The aim is to find the pressure that brings the density of GaAs (zinc blende) to 5.30 g/cm³, to within 0.03 g/cm³. Calculations use GFN1-xTB in tblite 0.8.0. Only the settings 0, 2, 4, 6 and 8 GPa are available for runs.

A first run at 0 GPa returns 4.99 g/cm³.

Next comes 4 GPa, chosen because pressure raises the density and the value so far is too low. This run gives 5.31 g/cm³.

This lies within the tolerance of the target, so the search ends after two runs.

By interpolation, the setting for exactly 5.30 g/cm³ is about 3.88 GPa.